Searching films with (11-20) faces for a chosen ionisation energy

The question is which of 12 films with (11-20) faces has an ionisation energy of 6.24 eV, within 0.05 eV. We calculate the ionisation energy with LDA in GPAW, one candidate at a time.

So before starting, here is the band gap of each candidate, as found in earlier calculations.

```
candidate        crystal structure   film  band gap (eV)
MgSnSeS(11-20)                 R3m  5.9 Å          1.581
GaInBiAs(11-20)               P3m1  4.3 Å          1.344
Si3Ge2C(11-20)                P3m1  3.6 Å          0.555
SnPbTe2(11-20)                R-3m  4.5 Å          0.731
CaZrO3(11-20)                 P3m1  5.3 Å          3.462
MgSnO3(11-20)                  R-3  7.9 Å          1.396
Ga2AsP(11-20)                  R3m  5.9 Å          0.189
MgZnSe2(11-20)                 R3m  4.0 Å          2.664
InBAs2(11-20)                  R3m  7.5 Å          0.428
AlInSbP(11-20)                 R3m  4.2 Å          1.637
In2SbAs(11-20)                 R3m  8.8 Å          0.716
Zn4SeS3(11-20)                P3m1  7.6 Å          2.505
```

Among films with (11-20) faces, a larger band gap has mostly gone with a higher ionisation energy in earlier results, so we can use the band gap as a guide.

First we calculate InBAs2(11-20). The result is 5.00 eV. The result is below the target, so we pick a crystal with a larger band gap, namely Zn4SeS3(11-20) at 2.505 eV, and get 6.23 eV. Since the result is within the tolerance of the target value, this is the crystal we wanted.